I sought the biaxial strain in the (001) plane at which the volume per atom of Ba2PdO3 (Immm) comes to 18.57 Å³ with a tolerance of 0.06 Å³, running MACE-MPA-0 calculations in MACE at several settings. Calculations are available only at the following settings: -1.5, 0, +1.5 and +3 %.

I started the search at -1.5 %, where the value comes out as 17.80 Å³. The search has so far produced a value that is too low. As stretching a crystal usually gives it more volume, the setting to try next is +1.5 %. Its result is 18.54 Å³. This lies within the tolerance of the target, so I end the search here, after two runs.